Using VASP with HSE06, we calculate the effective electron mass of 12 crystals of three elements, one at a time, until one reaches 0.299 mₑ within 0.020 mₑ. The crystal structures were relaxed beforehand with r2SCAN. Earlier calculations give the band gap of each candidate, listed below.

```
candidate     structure  band gap (eV)
ScAl5N6            P3m1           4.32
PtSbAs            P2_13           0.33
Cd6SeS5            P3m1           1.74
NaBO2             I-42d           8.20
SrCa2S3           P-3m1           3.41
ZnPbSe2          Pmn2_1           1.85
ScIn5N6            P3m1           1.22
ScGa5N6            P3m1           3.30
NbInPt     half-Heusler           1.04
B3AsP2             P3m1           1.79
B5SbAs4             R3m           1.28
Cu2SiSe3             Cc           1.43
```

In earlier results for crystals of three elements, candidates with a larger band gap were mostly those with a larger effective electron mass. This informs which one we try next.

1. Starting with NbInPt, we obtain an effective electron mass of 0.183 mₑ.
2. Since the value falls short, we try ZnPbSe2, whose band gap is larger at 1.85 eV. It gives 0.452 mₑ.
3. The last two results point, on a straight line, to a band gap of about 1.39 eV. The nearest remaining crystal is Cu2SiSe3, with 1.43 eV, giving 0.157 mₑ.
4. The value is too low, and B3AsP2, having a larger band gap of 1.79 eV, is therefore examined. It gives 0.296 mₑ.

This crystal fits the search, and no further candidates need to be checked.